## Determination of the biaxial strain in the (001) plane that gives LaAl2BiO6 (P4_2/mcm) a prescribed density

Calculations with r2SCAN+D3(BJ) in VASP are used to find the biaxial strain in the (001) plane at which the density of LaAl2BiO6 (P4_2/mcm) comes to 7.85 g/cm³, allowing a deviation of 0.01 g/cm³. Only the settings -3, -2, -1 and 0 % are accessible to calculation.

Starting at 0 %, one obtains 7.75 g/cm³. The next run uses −1 % and gives 7.85 g/cm³. This setting was chosen because the value so far was too low, and stretching a crystal usually lowers its density. This value lies within the tolerance, so no further runs are needed.